In this example, runs with PET-OMat-S+D3(BJ) in UPET 0.3.1 are made at different settings of strain along [0001] under uniaxial stress until the volume per atom of CrSi2 (P6_422) lies within 0.01 Å³ of 11.52 Å³. The admissible settings are -1.2, 0, +1.2 and +2.4 %, and no values between them are computed.

The search starts at −1.2 %. The result there is 11.38 Å³.

Result so far: too low. Physical basis for the next step: stretching a crystal usually gives it more volume. Next setting: +1.2 %, giving 11.52 Å³.

This meets the target of 11.52 Å³ within the tolerance. The search is complete.